### Tuning the volume per atom of TiAg (P4/nmm) by biaxial strain in the (001) plane

Problem: for TiAg (P4/nmm), which biaxial strain in the (001) plane brings the volume per atom to 17.511 Å³ within 0.020 Å³? Each trial is a PBE calculation in SIESTA 5.4.2. Only the settings -3, -2, -1 and 0 % can be used for runs.

Run 1, at -3 %, gives 17.101 Å³.

Because stretching a crystal usually gives it more volume, a result that is too low calls for -1 % next. It gives 17.374 Å³.

A straight line through the last two runs reaches the target at about 0.0 %. The nearest available setting is 0 %, which gives 17.507 Å³.

Close enough to 17.511 Å³, within the tolerance. Done.